**Search among crystals of space group Pc for a target formation energy**

Search over 14 crystals of space group Pc for a formation energy of −0.580 eV/atom, within 0.100 eV/atom. Method: PBEsol. Program: VASP. One candidate per run. Known mean atomic mass for each candidate:

```
candidate   mean atomic mass (u)
ZrGeO4                     37.98
ScGaInN3                   45.25
NbVO4                      34.64
Li2AlGaTe4                 77.62
ZrVS4                      45.07
La2ZnAg2Sn                112.94
MgCdHg2Te4                131.04
Nb4Bi2SbAs                123.28
TaNbN2                     75.47
TaNbP2                     83.95
ZrWN2O2                    55.85
KH2Br2ClO                  36.05
Sc3InO6                    34.57
TaNbBi2                   172.95
```

For crystals of space group Pc, mean atomic mass and formation energy mostly rise together: a higher mean atomic mass, a higher formation energy. This guides which candidate comes next.

1. Nb4Bi2SbAs is calculated first. It gives −0.078 eV/atom.
2. The result is above the target. La2ZnAg2Sn has a lower mean atomic mass (112.94 u) and is tried next. It gives −0.429 eV/atom.
3. Too high. Next is a crystal with a lower mean atomic mass, Li2AlGaTe4 at 77.62 u. Result: −0.621 eV/atom.

That matches −0.580 eV/atom. Search done after three runs.